### Share of Ti replaced by Hf required for a given lattice parameter a of Ti2CO (R-3m)

This section determines the share of Ti replaced by Hf required for Ti2CO (R-3m) to reach a lattice parameter a of 3.0706 Å within 0.0030 Å. All runs were performed in VASP at the PBEsol level. No settings other than 0, 7.14, 12.5 and 25 % are accessible in the calculations.

The first setting tested was 7.14 %, giving 3.0239 Å.

A value below the target was obtained, and one run alone gives no direction, so 0 % was tried next, with the result 3.0062 Å.

From a straight line through the last two points, the target is expected at approximately 26.0 %, so the nearest available setting, 25 %, was used next, giving 3.0689 Å.

This is within the tolerance of the target, and the search was ended after three runs.